Among 11 crystals that contain oxygen, which one reaches a density of 5.78 g/cm³ within 0.10 g/cm³? The density is calculated for a single candidate at a time, using WC in SIESTA. The mean atomic mass needs no new calculation. The values for all candidates are these:

```
candidate   structure  mean atomic mass (u)
LaLu2ScO6        P3m1                 62.98
Sr3HfNb2O9      P-3m1                 51.41
Cu7AgO4          P2/m                 51.39
Ba2ZrO4        I4/mmm                 61.41
TaNbV2O10        Amm2                 38.27
K5AuI2O2         Pbam                 67.83
Ti2N2O         I4/mmm                 27.95
YScO3            P3m1                 36.37
LaNbPb2O6      P4/mmm                 74.22
ZrO2           P2_1/c                 41.07
LiNbO3           R-3c                 29.57
```

Among crystals that contain oxygen, a higher mean atomic mass has mostly gone together with a higher density in earlier results. This helps us decide which candidate to try.

We start with LaLu2ScO6, which gives 8.03 g/cm³. That is too high, so next comes a crystal with a lower mean atomic mass: ZrO2, whose mean atomic mass is 41.07 u. It gives 5.83 g/cm³. This is the crystal we were looking for, and the search ends here.